The question is which of 13 crystals of space group P1 has a density of 9.389 g/cm³, within 0.200 g/cm³. The density is calculated for one candidate at a time with PBEsol in the unnamed plane-wave code.

Each candidate comes with a known mean atomic mass, listed here.

| candidate | mean atomic mass (u) |
|---|---|
| Ge2SeS3 | 53.40 |
| TiTaNbCN2 | 60.29 |
| MgZn3Si4N8 | 27.80 |
| Mg2GeSnAsP3 | 50.97 |
| Al8Ag3Au4Pt | 95.15 |
| Al3Ga2InAs2P4 | 50.75 |
| InAgTeSe | 107.32 |
| ZnBe2Cd3Te6 | 98.85 |
| Si3CO8 | 18.69 |
| HfSi4Ge3O16 | 31.86 |
| TaNbSe5 | 95.53 |
| ZnAg2GeTe2Se2 | 95.86 |
| Zr3WO8 | 48.79 |

Earlier results for crystals of space group P1 show that those with a higher mean atomic mass mostly have a higher density, which helps guide the choice of the next candidate. For the first candidate, TiTaNbCN2, the calculated density is 9.014 g/cm³. The result is too low, so a crystal whose mean atomic mass is higher comes next. That is Al8Ag3Au4Pt (95.15 u), which gives 9.515 g/cm³. This crystal fits the requirement, so no further candidates need to be checked.